# Screening crystals of space group P3m1 for a target maximum zone-centre phonon frequency without LO shift

Using VASP with PBE+D3(BJ), candidates from 11 crystals of space group P3m1 are calculated one by one until one has a maximum zone-centre phonon frequency without LO shift of 158.25 cm⁻¹ within 5.00 cm⁻¹.

Earlier calculations give the volume per atom of each candidate:

```
candidate  volume per atom (Å³)
Sn3SeS5                   23.01
W2Se3S                    19.21
ZnHgPI                    27.28
NaInI4                    34.65
MgIBr                     29.89
Be2BiBr                   22.74
Mo2Te3Se                  22.96
NaLiNbSe2                 20.76
Hf2SeS3                   22.18
Mg2IBr3                   28.09
GaInS2                    23.69
```

Earlier results for crystals of space group P3m1 show that those with a larger volume per atom mostly have a lower maximum zone-centre phonon frequency without LO shift. This guides the choice.

1. With MgIBr as the starting point, the result is 278.74 cm⁻¹.
2. With the value too high, NaInI4 is tried next for its larger volume per atom of 34.65 Å³. Result: 157.01 cm⁻¹.

This crystal is the one sought, matching 158.25 cm⁻¹. The search ends after two runs.